In this exercise we ask at which pressure the lattice parameter b of SiGe (Pmma) reaches 3.9139 Å, within 0.0040 Å. We answer it with PBEsol calculations in CP2K. The available settings are limited to 0, 1.5, 3 and 6 GPa.

As a starting point we take 0 GPa, which gives 3.9623 Å. So far the result is too high. Here it helps that pressure usually shortens the lattice parameters. Following that, we move to 3 GPa, which gives 3.9158 Å. That is close enough to the target of 3.9139 Å, and we can stop.